At which pressure does the volume per atom of TaNb3Bi4 (Pmm2) reach 22.1 Å³, within 0.1 Å³? We answer this with PBE calculations in VASP 6.6.1. The calculations can be set up for the following settings and no others: 0, 1.5, 3 and 6 GPa.

We start at 0 GPa and obtain 23.3 Å³. So far the result is too high. We know that pressure lowers the volume per atom. This points to 1.5 GPa as the next setting, which gives 23.0 Å³.

Fitting a straight line to the last two results puts the target near 6.0 GPa. The run at 6 GPa, the nearest setting, gives 22.1 Å³. The result lies within the tolerance, and the target of 22.1 Å³ is met after three runs.

The table below lists all runs described above, in the order in which they were made.

```
pressure (GPa)  volume per atom (Å³)
0                               23.3
1.5                             23.0
6                               22.1
```